Among 13 crystals of three elements, one with a mean nearest-neighbour distance of 2.9095 Å (tolerance 0.0300 Å) is sought. Each candidate is calculated separately, PBE in VASP.

Candidates with their known mean atomic mass:

| candidate | structure | mean atomic mass (u) |
|---|---|---|
| VCr2Te4 | C2/m | 95 |
| GaAlAs2 | Cm | 62 |
| NbWC | R3m | 96 |
| ZrSi4Ge5 | R3m | 57 |
| LuInAg2 | Heusler | 126 |
| Be2GeC | P6_3/mmc | 26 |
| ZrRuN2 | R-3m | 55 |
| CoCu3Au2 | P2/m | 107 |
| Sc2GaN3 | P3m1 | 34 |
| GaInSe3 | R3c | 84 |
| ZnPb2Se3 | P-3m1 | 119 |
| NbReSi | P-62m | 102 |
| TaCo4Mo | F-43m | 85 |

In earlier results for crystals of three elements, mean atomic mass and mean nearest-neighbour distance mostly rise together: a higher mean atomic mass goes with a larger mean nearest-neighbour distance. The next candidate is chosen on that basis.

TaCo4Mo is calculated first and gives 2.4882 Å. To bring the value up, LuInAg2 is chosen for its higher mean atomic mass (126 u). Result: 3.0038 Å. Drawing a straight line through the last two results gives about 119 u for the mean atomic mass. Of those left, ZnPb2Se3 (119 u) is nearest: 2.9192 Å. That is within the tolerance around the target of 2.9095 Å, so this crystal is the answer. The search took three runs.